We searched 15 crystals with the half-Heusler structure for one with a density of 7.4 g/cm³, within 0.2 g/cm³, computing the density of each candidate in turn with r2SCAN in VASP.

The candidates and their known mean atomic mass are as follows.

| candidate | mean atomic mass (u) |
|---|---|
| LiZnP | 34.43 |
| GaInPt | 126.54 |
| ZnHgP | 98.98 |
| YPdGe | 89.32 |
| TiAlAu | 90.61 |
| NiMoSi | 60.91 |
| NbFeSb | 90.17 |
| GaAgSi | 68.56 |
| HfInAu | 163.43 |
| MnPtSn | 122.91 |
| NiSiGe | 53.14 |
| YPdSb | 105.70 |
| ScRhS | 59.98 |
| ScRhTe | 91.82 |
| NiSiAs | 53.90 |

In earlier results for crystals with the half-Heusler structure, the density was mostly higher where the mean atomic mass was higher. The search uses this as a guide.

1. A first calculation for YPdGe yields a density of 6.8 g/cm³.
2. Since the result is too low, we chose ZnHgP, whose mean atomic mass is higher at 98.98 u, and obtained 8.0 g/cm³.
3. A linear estimate from the last two results points to a mean atomic mass of about 94.15 u. Among those left, ScRhTe (91.82 u) is closest, with a result of 7.4 g/cm³.

This lies within the tolerance around the target of 7.4 g/cm³, so this crystal is the one sought, found after three runs.